The aim is to find the strain along [111] under uniaxial stress that gives InN (zinc blende) a uniaxial stress of -1.764 GPa, within 0.400 GPa. This is worked out with a series of calculations using LDA in CP2K 2026.2. The choice is limited to the settings that can actually be calculated, namely -2, -1, +1 and +2 %.

At +2 %, the first calculation comes out at 4.250 GPa. Physics gives a clear hint here, since more stretching needs more tensile stress. As the value so far is too high, the next step is +1 %, which yields 2.094 GPa. Drawing a straight line through the last two results puts the target near -0.8 %. We take -1 %, the closest setting on offer, and get -2.038 GPa. That is close enough, and the search ends.